### Crystals of space group R3m that contain sulfur: selection by shear modulus

Calculations with MACE-MPA-0 in MACE, made for one candidate at a time, are used to identify which of 14 crystals of space group R3m that contain sulfur has a shear modulus of 26 GPa, within 1 GPa. Values of the volume per atom, taken from earlier calculations, are shown for every candidate in the table.

| candidate | volume per atom (Å³) |
|---|---|
| NaCu3SO | 18.80 |
| Zn5SeS4 | 20.88 |
| Sn4SeSO6 | 17.40 |
| Sn4Se7S | 27.44 |
| NbVCS | 12.85 |
| Mg4HgSe2S3 | 25.57 |
| Mg3Cd2Se2S3 | 26.03 |
| EuTlSeS | 29.24 |
| ZnS | 20.23 |
| CdSnTeS | 27.11 |
| YInS2 | 26.25 |
| Sn4Te3S5 | 27.94 |
| Cd2TeS | 31.29 |
| Zn4HgSeS4 | 22.19 |

Among crystals of space group R3m that contain sulfur, a larger volume per atom has mostly gone with a lower shear modulus in earlier results. The choice of candidate follows this.

The first candidate is Sn4Se7S, with a calculated shear modulus of 20 GPa. Because the last result is too low, Mg4HgSe2S3 is chosen next for its smaller volume per atom, 25.57 Å³. It yields 15 GPa. The rule of thumb fails for Mg4HgSe2S3, whose result moved away from the target, indicating that the volume per atom does not account for everything. More candidates follow. Because the last result is too low, Zn5SeS4 is chosen next for its smaller volume per atom, 20.88 Å³. It yields 30 GPa. A linear estimate puts the target at a volume per atom of about 22.13 Å³. Of the remaining crystals, Zn4HgSeS4 is nearest, at 22.19 Å³, and it yields 26 GPa. With this value inside the tolerance, the search is complete after four runs.